I ask at which isotropic strain the band gap of SnTe (rock salt) reaches 0.23 eV, within 0.02 eV, and answer it with r2SCAN calculations in the unnamed code. Calculations can be done at -1.05, 0, +0.17, +1.05, +1.49, +2.01, +5.32 and +5.85 % and at no other settings.

At +5.85 % the result is 0.57 eV.

The first run used a setting at one end of the available range, and its result was too high. Only the settings on one side of it are left, so I run +5.32 % next. It gives 0.53 eV.

A linear estimate from the last two runs puts the target near +1.34 %. I run at +1.49 %, the closest available setting, and get 0.26 eV.

The linear estimate through the last two points is +1.06 %. Taking the nearest available setting, +1.05 %, I obtain 0.22 eV.

With this value inside the tolerance, the search is complete after four runs.